Our aim is to find the pressure at which In2O3 (Ia-3) has a density of 7.24 g/cm³, within 0.03 g/cm³. To this end we carry out a series of PBE calculations in VASP 6.6.1. Here the choice is limited: a run can be performed at 0, 3, 6, 9 and 12 GPa, and at no other setting.

The first run, at 0 GPa, gives 6.75 g/cm³. So far the result is too low. Physics tells us that pressure raises the density, and following that hint we move to 3 GPa, where the value comes out at 6.89 g/cm³. The direction was right and the step too short, so we continue to 6 GPa and find 7.02 g/cm³. If we draw a straight line through the last two results, it meets the target at roughly 11.1 GPa. We therefore run at 12 GPa, the closest setting available, and obtain 7.25 g/cm³. Since this is within the tolerance of the target, the search ends at this point.

All of the runs described above appear in the table below, which keeps them in the order in which they were made.

```
pressure (GPa),density (g/cm³)
0,6.75
3,6.89
6,7.02
12,7.25
```